At what pressure does the lattice parameter a of GaBN2 (P-62m) reach 4.9471 Å, within 0.0005 Å? Calculations with rev-vdW-DF2 in Quantum ESPRESSO 7.5 answer this question. Calculations can be run only at the settings 0, 0.5, 1 and 2 GPa.

At 0 GPa, the calculation yields 4.9495 Å. The current value is too high. Since pressure usually shortens the lattice parameters, the setting should move accordingly. The next run uses 0.5 GPa. Its value is 4.9468 Å.

The tolerance is satisfied. The search therefore ends. An interpolation between the runs places the exact value of 4.9471 Å near 0.444 GPa.